The pressure at which TiB2 (P6/mmm) attains a specified product of resistivity and mean free path

At which pressure does the product of resistivity and mean free path of TiB2 (P6/mmm) reach 22.67 ×10⁻¹⁶ Ω m², within 0.02 ×10⁻¹⁶ Ω m²? This is determined here through r2SCAN calculations in the unnamed code. Results can be obtained at 0, 1.5, 3 and 4.5 GPa. Intermediate or additional settings are not available.

Starting at 3 GPa, the value obtained is 22.60 ×10⁻¹⁶ Ω m². The value falls short of the target, and one run alone does not indicate the direction of change. A second run at 4.5 GPa yields 22.50 ×10⁻¹⁶ Ω m².

A straight line through the last two runs reaches the target at about 2.0 GPa. The nearest available setting, 1.5 GPa, gives 22.68 ×10⁻¹⁶ Ω m². With 22.68 ×10⁻¹⁶ Ω m² at 1.5 GPa, the requirement is satisfied. In all, three runs were made.